Which of these 12 crystals that contain samarium has a density of 11.4 g/cm³, within 0.3 g/cm³? We calculate the density one candidate at a time with PBE in VASP. Here is the mean atomic mass of each candidate, which we already know:

```
candidate	structure	mean atomic mass (u)
LiSm	P4/nmm	78.65
SmO	CsCl type	83.18
SmW2	fluorite	172.68
SmO2	CdI2 type	60.79
LiSm	rock salt	78.65
SmGaC	P4mm	77.36
Sm3Ta	Pm-3n	158.01
SmHf2H	R-3m	127.09
SmTa3Cl2	R-3m	127.35
SmTa3Cl2	I4/mmm	127.35
SmIrF	P4/mmm	120.53
SmH3	P6_3/mmc	38.35
```

For crystals that contain samarium, past results suggest that a higher density usually comes with a higher mean atomic mass. We pick candidates with that in mind. The search opens with SmO. Its density is 9.8 g/cm³. The value is too low, so we went for SmIrF, which has a higher mean atomic mass of 120.53 u. It gives 11.4 g/cm³. That matches the target of 11.4 g/cm³, so this crystal is our answer and the search is done.